Runs with PBE in the unnamed code are used to find the biaxial strain in the (001) plane at which Cu3Au5Sn8 (C2/m) reaches a volume per atom of 22.229 Å³. A deviation of up to 0.030 Å³ is accepted. Calculations are available only at -1.5, -0.75, 0, +0.75 and +1.5 %.

A first calculation at 0 % yields 22.090 Å³. A result that is too low calls for a change of setting. The change is chosen because stretching a crystal usually gives it more volume. +1.5 % is taken next. It yields 22.378 Å³.

A linear estimate gives about +0.72 %. The run is made at +0.75 %, as close as the settings allow. The result is 22.238 Å³. This value is close enough to the target. The search is complete.